I searched for the share of Br replaced by Cl at which the calculated density of Cs2SnPbBr6 (P4/mmm) equals 4.516 g/cm³ within 0.030 g/cm³. All runs used PBEsol in GPAW. Only a fixed set of settings could be run, namely 0, 16.7, 50, 83.3 and 100 %.

At 83.3 %, the first calculation yielded 4.001 g/cm³.

The value was too low. Since one run alone does not indicate the direction, a second run followed at 50 %, giving 4.221 g/cm³.

A linear estimate from the last two results puts the target near 5 %. I used the closest available setting, 0 %, which gave 4.507 g/cm³.

This falls within the tolerance, and the search was complete.

I list the runs here in the order in which they were performed.

| share replaced (%) | density (g/cm³) |
|---|---|
| 83.3 | 4.001 |
| 50 | 4.221 |
| 0 | 4.507 |